My question here is simple: what pressure brings the volume per atom of SrO (rock salt) to 16.961 Å³, give or take 0.100 Å³? To find out, I ran rigid-ion Morse calculations in LAMMPS. I could only run the calculations at 0, 4, 8, 12 and 16 GPa, so the answer has to come from those settings.

I started at 12 GPa and got 15.146 Å³.

So far the value was too low. It is well established that pressure lowers the volume per atom, so the next setting to try was 8 GPa, and it gave 15.643 Å³.

By a straight line through the last two points, the target should lie around -2.6 GPa. At 0 GPa, the nearest setting, the result is 17.027 Å³.

This is within the tolerance, so the search is over.

Here is the full record of those runs, in the order they were made.

| pressure (GPa) | volume per atom (Å³) |
|---|---|
| 12 | 15.146 |
| 8 | 15.643 |
| 0 | 17.027 |